Among 10 crystals that contain oxygen, the one with a minimum direct gap of 4.132 eV, within 0.100 eV, was sought. The minimum direct gap was calculated for one candidate at a time at the G0W0@PBEsol level with VASP 6.6.1. The atomic positions and cell parameters had been optimized with PBEsol before these calculations were performed.

The table below summarizes the mean atomic mass of the candidates, which was known prior to the search.

| candidate | mean atomic mass (u) |
|---|---|
| Li4YSbO6 (C2) | 27.87 |
| BaSnO3 (cubic perovskite) | 60.81 |
| Cd2As2O7 (C2/m) | 44.24 |
| TiSiO4 (P6_3mc) | 23.32 |
| LaAlO3 (Imma) | 42.78 |
| AlInO3 (R3m) | 37.96 |
| K2O (antifluorite) | 31.40 |
| Ba2LaNbO6 (C2/m) | 60.25 |
| LaAlO3 (P3m1) | 42.78 |
| AlInCu2O4 (P-3m1) | 41.61 |

Earlier results for crystals that contain oxygen show that those with a higher mean atomic mass mostly have a smaller minimum direct gap. This trend was used to guide the choice of candidates.

The calculation for Cd2As2O7, chosen as the first candidate, yielded 3.932 eV. Since the value fell short of the target, LaAlO3 (P3m1), with a lower mean atomic mass of 42.78 u, was calculated next, yielding 4.118 eV. Agreement within the tolerance was thereby obtained, and the search among the crystals was ended after two runs.